# Selecting among crystals that contain titanium by band gap

Which of 9 crystals that contain titanium reaches a band gap of 0.84 eV, to within 0.07 eV? Candidates are calculated in turn with G0W0@PBEsol in VASP. Geometries come from a separate, earlier relaxation with HSE06.

Each candidate comes with a known mean atomic mass, listed here.

```
candidate   structure  mean atomic mass (u)
TiZn2SnO6          R3                 39.33
Ba2HfTiO6        P4mm                 59.70
PbTiO3           P4mm                 60.61
SrCaTiPtO6        I-4                 46.66
Ca2TiPtO6        I4/m                 41.91
Ba2ZrTiO6        P4mm                 50.97
Sr2TiPtO6        I4/m                 51.42
Ba2TiSnO6        P4mm                 53.72
SrSc2TiO6      P4/mmm                 32.14
```

Within crystals that contain titanium, those with a higher mean atomic mass have mostly shown a larger band gap in earlier results, and the selection follows this rule. Sr2TiPtO6 comes first and gives 2.60 eV. With the result above the target, the search moves to a lower mean atomic mass and takes Ca2TiPtO6 (41.91 u), which gives 2.54 eV. The value is too high, which points to a lower mean atomic mass. The next candidate, SrSc2TiO6 at 32.14 u, gives 0.86 eV. This is the crystal sought, and the search ends.